**On the share of As replaced by Sb required for a target lattice parameter a in AlAs (zinc blende)**

The question addressed here is at which share of As replaced by Sb the lattice parameter a of AlAs (zinc blende) equals 5.93 Å to within 0.02 Å. Calculations with PBE+D3(BJ) in SIESTA are used to answer it. The available runs are restricted to the settings 0, 25, 50, 75 and 100 %.

A first calculation at 75 % gives 6.06 Å. As the value is too high and its dependence on the setting is not yet known, the next run is placed at 100 %. It gives 6.18 Å. From the last two runs, a linear estimate puts the target at approximately 48 %. The next run is therefore at 50 %, the nearest setting available, and gives 5.94 Å. The result agrees with the target of 5.93 Å within the tolerance, so no further run is needed.